We search 12 films that contain silicon for an ionisation energy of 4.626 eV, within 0.100 eV. Each candidate is calculated in turn with RPBE in VASP 6.6.1. All structures had first been relaxed using PBEsol.

Earlier calculations give the band gap for each candidate. These values are listed below.

| candidate | crystal structure | film | band gap (eV) |
|---|---|---|---|
| Si5Ge(100) | I-4m2 | 7.8 Å, H-capped | 1.243 |
| HfNiSi(110) | half-Heusler | 4.0 Å | 0.227 |
| SiC(10-10) | P6_3mc | 10.7 Å, H-capped | 2.591 |
| SiGeSn(100) | Ima2 | 4.1 Å, H-capped | 1.897 |
| BaSiN2(001) | Cmce | 11.3 Å | 1.916 |
| Al4SiO8(001) | C2/m | 22.1 Å | 2.742 |
| SiGe(010) | Imm2 | 6.5 Å, H-capped | 0.869 |
| ZnSiAs2(110) | I-42d | 7.9 Å | 0.581 |
| ZrSiO4(100) | I-4m2 | 7.4 Å | 3.141 |
| Si3N4(0001) | P6_3/m | 4.4 Å | 1.268 |
| Ca4SiGe(101) | P4/mmm | 16.4 Å | 0.623 |
| SiO2(0001) | P3_221 | 7.3 Å | 3.755 |

Earlier data on films that contain silicon show a trend. A larger band gap mostly comes with a higher ionisation energy. HfNiSi(110) is calculated first. The ionisation energy is 3.730 eV. To bring the value up, a crystal with a larger band gap is chosen. This is SiGe(010) (0.869 eV), which gives 4.571 eV. This is the crystal sought. The search ends after two runs.